Among 15 crystals of space group I4/mmm, we look for one with a volume per atom of 13.3 Å³ within 0.4 Å³, calculating the volume per atom with optB88-vdW in VASP for one candidate at a time. Each candidate comes with a known mean atomic mass, collected in the table below.

| candidate | mean atomic mass (u) |
|---|---|
| Ca2ZnN2 | 35 |
| NbMo2 | 95 |
| LaRu2Si2 | 79 |
| ZrTi2N3 | 38 |
| Pt2Rh | 164 |
| Hf2Ag | 155 |
| PdPt2 | 166 |
| AlNi2 | 48 |
| Sr2ZnN2 | 54 |
| Zr2HfN3 | 67 |
| Ti2Ag | 68 |
| NiCu2 | 62 |
| Cr2Al | 44 |
| Zr2Ag | 97 |
| V7Cu | 53 |

Earlier results for crystals of space group I4/mmm show that those with a higher mean atomic mass mostly have a larger volume per atom. This guides the choice of candidates. Our first calculation, for ZrTi2N3, gives a volume per atom of 10.6 Å³. We continue with Ti2Ag, whose mean atomic mass is higher at 68 u, because the last result is too low. This yields 17.1 Å³. A linear estimate from the last two results places the target near a mean atomic mass of 50 u. The nearest remaining candidate is AlNi2 (48 u), which yields 11.6 Å³. Drawing a straight line through the two latest results, we expect the target at a mean atomic mass of about 54 u. We take Sr2ZnN2, at 54 u the closest left, and obtain 19.1 Å³. We continue with V7Cu, whose mean atomic mass is lower at 53 u, because the last result is too high. This yields 13.1 Å³. This crystal is the one the search looks for, so it ends here.